Goal: a Fermi velocity of 3.82 ×10⁵ m/s (within 0.02 ×10⁵ m/s) for Ti (fcc), to be reached by adjusting the pressure. All runs used PBE in VASP. Only the settings 0, 4, 8 and 12 GPa were available for runs.

A first calculation at 0 GPa gave 3.38 ×10⁵ m/s. The first run had used a setting at one end of the range, and its result was too low. Only settings on one side were left, so 8 GPa came next. It gave 3.67 ×10⁵ m/s. The last two results, joined by a straight line, put the target near 12.1 GPa. The next run was at 12 GPa, the closest available, and gave 3.81 ×10⁵ m/s. The search ended here, since the result was inside the tolerance. Total: three runs.

Each run described above is listed here in the order it was done.

```
pressure (GPa)  mean Fermi velocity (×10⁵ m/s)
0                                         3.38
8                                         3.67
12                                        3.81
```